To identify the biaxial strain in the (001) plane giving a volume per atom of 11.767 Å³ (tolerance 0.020 Å³) for ScInN2 (C2/m), we performed LDA calculations in VASP at several settings. Runs are available at 0, +0.75, +1.5 and +2.25 % and at no other settings.

Starting at 0 %, we obtain 11.599 Å³. Because stretching a crystal usually gives it more volume, a result that is too low points towards +1.5 %. The calculation at that setting gives 11.839 Å³.

A straight line through the last two runs reaches the target at about +1.05 %. The nearest available setting is +0.75 %, which gives 11.718 Å³. Although the target of 11.767 Å³ is bracketed by the results for the adjacent settings +0.75 % and +1.5 %, both lie outside the tolerance. Of the two, +0.75 % gives the closer value, 11.718 Å³. Linear interpolation suggests that the target would be reached at roughly +1.05 %.